One candidate at a time, MS2 runs in GPAW 26.7.0 look for a crystal among 12 crystals of space group Cm with a band gap of 0.877 eV, within 0.100 eV. All crystal structures had been relaxed with another method, PBEsol, before these runs. Already known for all candidates is the mean atomic mass:

```json
[
  {"candidate": "Sc2SiGeO7", "mean atomic mass (u)": 28},
  {"candidate": "Si8Ge5C3", "mean atomic mass (u)": 39},
  {"candidate": "AlGaSe3", "mean atomic mass (u)": 67},
  {"candidate": "GeSn2Sb", "mean atomic mass (u)": 108},
  {"candidate": "GaGeSn2", "mean atomic mass (u)": 95},
  {"candidate": "Al3AsP2", "mean atomic mass (u)": 36},
  {"candidate": "Zn3Sn2Te4Se", "mean atomic mass (u)": 102},
  {"candidate": "AlGaS3", "mean atomic mass (u)": 39},
  {"candidate": "Zn4Te3S", "mean atomic mass (u)": 85},
  {"candidate": "AlGaO3", "mean atomic mass (u)": 29},
  {"candidate": "GaAlAs2", "mean atomic mass (u)": 62},
  {"candidate": "Sn2Pb3Te4Se", "mean atomic mass (u)": 145}
]
```

Among crystals of space group Cm, those whose mean atomic mass is higher have mostly shown a smaller band gap in earlier results. The search uses this as a guide.

First candidate: Sc2SiGeO7, with a band gap of 5.052 eV. The result is too high. Next comes Sn2Pb3Te4Se, whose mean atomic mass is higher (145 u). It gives 0.184 eV. Since the result falls short of the target, the next candidate is chosen with a lower mean atomic mass. This is GeSn2Sb, with a mean atomic mass of 108 u, and its calculation yields 0.000 eV. GeSn2Sb breaks the rule of thumb and moves away from the target. Since mean atomic mass is not all that counts, the search goes on. To go up, the next choice is Zn4Te3S, whose mean atomic mass of 85 u is lower. It gives 0.917 eV. With this result the search has found its crystal, after four runs.